For PtMo3 (Pm-3n), the pressure is varied until the density is 13.58 g/cm³ within 0.08 g/cm³. Each run is an r2SCAN calculation in GPAW 26.7.0. Possible settings: 0, 5, 10 and 20 GPa only.

The first run, at 0 GPa, gives 12.91 g/cm³. Pressure raises the density. With the current value too low, that points to 10 GPa, which gives 13.36 g/cm³. The last step went the right way but not far enough, so the next run is at 20 GPa, further on. It gives 13.76 g/cm³. The target of 13.58 g/cm³ is bracketed by 10 GPa and 20 GPa, adjacent settings whose results both fall outside the tolerance. The nearer one is 20 GPa (13.76 g/cm³). By straight-line interpolation the target would be reached at about 15.5 GPa.